So here's the problem: for Cd10Se9S (Cm), what shear strain between [010] and [100] gives a band gap of 0.473 eV, to within 0.005 eV? We'll work it out with PBEsol calculations in the unnamed code. We can only run the calculation at a fixed set of settings, namely 0, +1.5, +3 and +4.5 %.

So first we try 0 %. That gives 0.501 eV. So the opening run was at the edge of the range, and it gave too high a value. There is no room to go further out, which means every remaining candidate is on one side. We take +1.5 % next and get 0.470 eV. Since this is within the tolerance of the target value, there is no need for another run.